Selecting from tin-doped crystals by maximum gap near the Fermi level

For 10 tin-doped crystals, PBE calculations in VASP determine the maximum gap near the Fermi level one crystal at a time until one matches 3.57 eV within 0.10 eV.

Each candidate already has a distance to the site's neighbours from earlier calculations. The table collects these values.

| candidate | crystal structure | defect | mean distance to neighbours (Å) |
|---|---|---|---|
| LaAlO3 | I4/mcm | Sn-doped, cell of 40 atoms | 2.0348 |
| Al2SiO5 | Pnnm | Sn-doped, cell of 32 atoms | 2.1266 |
| B2SbAs | R3m | Sn-doped, cell of 28 atoms | 2.2512 |
| AlSb | wurtzite | Sn-doped, cell of 36 atoms | 2.8918 |
| ScAl2InO6 | R3 | Sn-doped, cell of 40 atoms | 2.0970 |
| MgZnAl4O8 | Cm | Sn-doped, cell of 28 atoms | 2.2312 |
| NaAuF4 | I4/mcm | Sn-doped, cell of 24 atoms | 1.9987 |
| AlInAsP | P3m1 | Sn-doped, cell of 36 atoms | 2.6848 |
| Al5As4P | Imm2 | Sn-doped, cell of 30 atoms | 2.6272 |
| HfO2 | P4_2/nmc | Sn-doped, +0.75% biaxial strain in the (001) plane, cell of 24 atoms | 2.0308 |

Earlier results for tin-doped crystals show that those with a larger distance to the site's neighbours mostly have a smaller maximum gap near the Fermi level. This guides the choice among the candidates. Sn-doped AlSb comes first and gives a maximum gap near the Fermi level of 0.38 eV. The result falls short of the target. We pick Sn-doped Al2SiO5, with a smaller distance to the site's neighbours of 2.1266 Å, and obtain 2.72 eV. Too low, so we choose Sn-doped HfO2, whose distance to the site's neighbours is smaller at 2.0308 Å. Its result is 3.84 eV. A linear estimate from the last two results places the target near a distance to the site's neighbours of 2.0539 Å. The closest remaining candidate is Sn-doped LaAlO3, at 2.0348 Å, which yields 3.52 eV. This is the crystal the search looks for, so the search stops.